Which biaxial strain in the (001) plane gives NbVO4 (Cmmm) a mean nearest-neighbour distance of 1.9730 Å, within 0.0006 Å? We address this with PBEsol calculations in VASP. Calculations are available only at 0, +0.75, +1.5 and +2.25 %.

We begin with 0 %, which gives 1.9680 Å. The current result is too low. It is known that stretching a crystal usually moves its atoms apart. This points to +0.75 %, which yields 1.9729 Å. With this result inside the tolerance, the search stops.